Determination of the share of As replaced by P that gives Al2Ga2InAs5 (Cm) a prescribed lattice parameter b

The question considered here is at which share of As replaced by P the lattice parameter b of Al2Ga2InAs5 (Cm) reaches 3.98 Å, to within 0.01 Å. It is answered by calculations with PBE in Quantum ESPRESSO. It should be understood that results can be obtained solely at 0, 20, 60, 80 and 100 %.

The first run, at 60 %, gives 4.02 Å. As the result is too high and its dependence on the setting is not yet known, a second run is carried out at 20 %. The value obtained is 4.08 Å. On a linear estimate from the preceding two runs, the target should be met near 87 %. The next run is at 80 %, the nearest setting available, and gives 3.98 Å. The deviation from the target is within the tolerance, and the search ends here.